Searching crystals of space group Imm2 for a target density

We search 13 crystals of space group Imm2 for a density of 3.854 g/cm³ within 0.100 g/cm³, calculating each candidate separately with PBE in VASP. The mean atomic mass is available in advance for every candidate and appears in the table below.

| candidate | mean atomic mass (u) |
|---|---|
| Ga3In2As3N2 | 69 |
| GeSb2Te2Se2 | 104 |
| Na2LiAg2F5 | 36 |
| Si5Ge2C3 | 32 |
| Al4GaIn2As7 | 67 |
| Cd2HgSe3 | 110 |
| TiMoN2 | 43 |
| CoNiMoSi6 | 42 |
| B3SbP2 | 36 |
| HfTi3 | 81 |
| VCrP2 | 41 |
| Si2N2O | 20 |
| CaZrSi2Sn2 | 71 |

Earlier results for crystals of space group Imm2 show that those with a higher mean atomic mass mostly have a higher density. This guides the choice among the candidates.

The search begins with B3SbP2, which gives 4.381 g/cm³.

The result exceeds the target. We pick Si2N2O, with a lower mean atomic mass of 20 u, and obtain 2.709 g/cm³.

The last two results, joined by a straight line, point to a mean atomic mass of about 31 u. Of the candidates left, Si5Ge2C3 lies closest with 32 u. It gives 3.913 g/cm³.

That matches the target of 3.854 g/cm³ within the tolerance, and the search ends after three runs.